Finding the pressure that gives Si3N4 (P6_3/m) a chosen mean nearest-neighbour distance

The question here is at which pressure the mean nearest-neighbour distance of Si3N4 (P6_3/m) reaches 1.7229 Å, within 0.0010 Å. I answered it with PBEsol calculations in VASP. Runs are possible only at the following settings: 0, 3, 6 and 9 GPa.

The first calculation is at 0 GPa. The result is 1.7365 Å. So far the result is too high. Since pressure usually brings the atoms closer together, the next setting should be 3 GPa. The run with 3 GPa gives 1.7298 Å. The last two runs define a straight line. This line reaches the target at roughly 6.1 GPa. The run at the nearest setting, 6 GPa, gives 1.7234 Å. This is within the tolerance. The search is complete.